**Finding the pressure that gives WSnSe4 (Pmn2_1) a prescribed lattice parameter c**

The question to be answered is at which pressure the lattice parameter c of WSnSe4 (Pmn2_1) reaches 11.4743 Å, within 0.0300 Å. It is answered by calculations with rev-vdW-DF2 in VASP 6.6.1. Calculations can be carried out at the following settings only: 0, 1, 2 and 4 GPa.

First, the calculation is carried out at 1 GPa. The result is 11.6450 Å. It is known that pressure usually shortens the lattice parameters. With the current value too high, the setting is therefore moved to 2 GPa, and 11.4894 Å is obtained. The result agrees with the target within the tolerance, so the search is stopped after two runs.